Which of 8 crystals of two elements has a mean nearest-neighbour distance of 2.53 Å, within 0.03 Å? The mean nearest-neighbour distance is calculated with PET-MAD-S 1.6+D3(BJ) in UPET, one candidate at a time.

For every candidate the mean atomic mass is available beforehand:

```
candidate          mean atomic mass (u)
AgI (P4/nmm)                     117.39
HfO2 (fluorite)                   70.16
SiO2 (P3_221)                     20.03
HfO2 (Pca2_1)                     70.16
GaN (zinc blende)                 41.87
SbBr3 (P6_3)                      90.37
GaSe (P-6m2)                      74.35
Te2C (Pbcn)                       89.07
```

Earlier results for crystals of two elements show that those with a higher mean atomic mass mostly have a larger mean nearest-neighbour distance. This trend guides the choice of candidates, and it applies only to crystals of two elements. The search begins with SiO2, whose mean nearest-neighbour distance comes out at 1.61 Å. The next candidate, Te2C, has a higher mean atomic mass of 89.07 u and gives 1.91 Å. The result falls short of the target. Next is AgI, whose mean atomic mass is higher at 117.39 u, and it gives 2.89 Å. Above target, so a lower mean atomic mass is needed. SbBr3, at 90.37 u, gives 2.54 Å. With this result the crystal meets the target of 2.53 Å, after four runs in all.